**The hunt through crystals that contain magnesium for a given minimum direct gap**

The search covers 12 crystals that contain magnesium, looking for one with a minimum direct gap of 1.46 eV, within 0.10 eV. Each candidate is calculated separately with PBEsol in VASP 6.6.1. Each candidate's mean nearest-neighbour distance has been calculated before. The values are as follows.

```
candidate            mean nearest-neighbour distance (Å)
MgHg2S3 (Pmn2_1)                                    2.49
NaLaMg4P4 (P2/m)                                    2.64
Mg3H3N (Pm-3m)                                      2.09
MgCdO2 (R3m)                                        2.02
MgHgTe2 (P6_3mc)                                    2.80
Mg3Zn2CdSe6 (P31m)                                  2.50
MgZr2ZnO6 (Cm)                                      2.04
MgZn4Se2S3 (R3m)                                    2.36
MgAl2O4 (spinel)                                    1.93
Li2MgNb2O7 (I4/mmm)                                 2.01
MgTiAl2O6 (P4/mmm)                                  1.94
Mg3PbS4 (R3m)                                       2.49
```

Within crystals that contain magnesium, earlier results link a larger mean nearest-neighbour distance to a smaller minimum direct gap in most cases. That link steers the choice. The first candidate is Li2MgNb2O7, with a minimum direct gap of 2.05 eV. The value is above the target, so the next choice is Mg3H3N, with a larger mean nearest-neighbour distance of 2.09 Å, and it gives 3.50 eV. Contrary to the rule of thumb, Mg3H3N lands further from the target, a sign that mean nearest-neighbour distance alone does not decide the outcome. We go on. Since the result is too high, the search turns to Mg3Zn2CdSe6, whose mean nearest-neighbour distance is larger at 2.50 Å. Its result is 1.49 eV. This is the crystal the search was looking for, found after three runs.